Question: what biaxial strain in the (001) plane gives Ga2AsN (Cm) a mean nearest-neighbour distance of 2.1238 Å, within 0.0006 Å? The runs below use r2SCAN as implemented in VASP 6.6.1. Available settings: -1, -0.5, 0, +0.5 and +1 %. Calculations at other settings are not possible.

Starting at -1 %, I get 2.1146 Å. The value so far is too low. Since stretching a crystal usually moves its atoms apart, I moved to 0 %, which gives 2.1209 Å. A linear estimate from the two latest runs gives about +0.46 %. The closest setting I can use is +0.5 %. It gives 2.1242 Å. This meets the target within the tolerance, which ends the search after three runs.

Table of runs, in order of execution:

```
strain (%)  mean nearest-neighbour distance (Å)
-1                                       2.1146
0                                        2.1209
0.5                                      2.1242
```